**Determining the pressure needed for a given volume per atom of LiRh2As (Heusler)**

Our question concerns LiRh2As (Heusler): for which pressure is its volume per atom equal to 12.50 Å³, within a tolerance of 0.03 Å³? We answer it by calculation, using GPAW 26.7.0 with PBEsol. The available settings are limited to 0, 3, 6 and 12 GPa, and the answer must be sought among these.

To begin with, we try 6 GPa, and the result is 12.32 Å³. The current value is too low. From physics we expect the following: pressure lowers the volume per atom. Following this, we continue with 3 GPa and obtain 12.50 Å³. This is within the tolerance of the target, so the search ends here after two runs.